### Pressure required for a given band gap of CO2 (Cmce)

Target: a band gap of 7.081 eV for CO2 (Cmce), within 0.020 eV. Variable: pressure. Method: LDA in GPAW 26.7.0. The structures used here come from a prior relaxation with HSE06+D3. Only the settings 0, 0.5, 1 and 2 GPa are accessible to the calculations.

Starting point: 0 GPa, with a result of 7.332 eV. The first run used the outermost setting and gave a value that is too high. Only settings on one side remain, so the next run uses 1 GPa. It gives 7.069 eV. The result matches 7.081 eV within the tolerance. The search ends here. By interpolation, the value would equal 7.081 eV exactly at about 0.954 GPa.